Zn2TeS (P-4m2): biaxial strain in the (001) plane needed for a chosen band gap

This search looks for the biaxial strain in the (001) plane that brings the band gap of Zn2TeS (P-4m2) to 1.59 eV, within 0.01 eV, using GLLB-SC in GPAW. These calculations use structures previously relaxed with PBE. Runs are possible only at -3, -2, -1 and 0 %.

Run one is at 0 % and gives 1.69 eV. The first run used an extreme setting and gave a value that is too high, so only settings on one side remain. Next is -2 %, which gives 1.62 eV. By a straight line through the last two points, the target lies at about -2.9 %. The run at -3 %, the closest setting available, gives 1.59 eV. Target reached within the tolerance after three runs, so no further runs are needed.